For NbAsP (C2/m), we look for the thickness of a film with (100) faces that brings the work function to 4.58 eV, within 0.01 eV. Each setting is calculated with PBE, using Quantum ESPRESSO. Only the following settings can be run: 4, 8, 12.1 and 16.1 Å.

At 8 Å the result is 4.55 eV.
That is lower than wanted, but from one run the direction is unclear. A run at 4 Å gives 4.37 eV.
The last step went the wrong way, so the next run is at 12.1 Å, on the other side. It gives 4.58 eV.
With this, the target 4.58 eV is met within the tolerance. The search is complete.